**Progress on adjusting biaxial strain in the (001) plane to bring the Fermi velocity of FeCoTeSe (Pmm2) to a target value**

The question for FeCoTeSe (Pmm2) is at which biaxial strain in the (001) plane its Fermi velocity reaches 2.894 ×10⁵ m/s, within 0.020 ×10⁵ m/s. We answer it with RPBE calculations in GPAW. We did not relax the structures with the same method. They had been relaxed with rev-vdW-DF2 before these calculations. The available settings are -2.25, -1.5, -0.75 and 0 %, and any answer must come from this list.

The search begins at 0 %, with a result of 3.308 ×10⁵ m/s. The first run already used the setting at the end of the range, and its value came out too high. Only settings on one side remain, so the next run used -0.75 %, which gave 3.188 ×10⁵ m/s. A straight line through the last two runs reaches the target at about -2.59 %. The nearest setting available is -2.25 %, and it gives 2.896 ×10⁵ m/s. This result is inside the tolerance, so the search is complete.